# Setting pressure to obtain a target mean nearest-neighbour distance for Al4C3 (R-3m)

Runs with PBEsol in VASP 6.6.1 were made to find the pressure at which Al4C3 (R-3m) had a mean nearest-neighbour distance of 1.9568 Å, within 0.0030 Å. The workflow allowed runs at 0, 4, 8, 12 and 16 GPa and at no other settings.

At 0 GPa, the first run gave 1.9659 Å.

The current value was too high, and pressure usually brings the atoms closer together. Accordingly, 8 GPa was chosen as the next setting. Its run gave 1.9380 Å.

From the last two runs, a linear estimate placed the target near 2.6 GPa. The nearest available setting, 4 GPa, gave 1.9513 Å.

The target of 1.9568 Å fell between the results of 0 GPa and 4 GPa, two neighbouring settings, and neither result was within the tolerance. The search therefore ended without a match. Of the two, 4 GPa came closest, with 1.9513 Å. Interpolating linearly between the two results gave an estimate of about 2.5 GPa for the target.